### Pressure as a handle on the lattice parameter a of GaN (wurtzite)

Which pressure gives GaN (wurtzite) a lattice parameter a of 3.13 Å, within 0.01 Å? Calculations with LDA in CP2K 2026.2 will tell us. The runs available to us cover 0, 4, 8 and 16 GPa, and nothing in between.

First we try 0 GPa, which gives 3.17 Å.

Here is the reasoning. The value is too high, and pressure usually shortens the lattice parameters. Following that, we pick 4 GPa and get 3.15 Å.

A straight line through the last two runs hits the target at about 8.0 GPa. The nearest available setting is 8 GPa, and there we get 3.13 Å.

So we are within the tolerance of the target and can stop here.